The pressure at which the minimum direct gap of KBr (rock salt) reaches 5.023 eV, within 0.030 eV, is sought. It is determined by calculations with rSCAN in Quantum ESPRESSO 7.5. The crystal structures were relaxed beforehand with r2SCAN. Runs are limited to the following settings: 0, 1, 2 and 4 GPa.

The search is begun at 0 GPa, where 4.875 eV is found.

At the outermost setting used in the first run, the value came out too low, which leaves only the settings on one side. Of these, 2 GPa is taken next and gives 5.160 eV.

A linear estimate from the last two results places the target near 1.0 GPa. The closest setting available is 1 GPa, which yields 5.029 eV.

The target of 5.023 eV is thus reached within the tolerance, and the search ends here.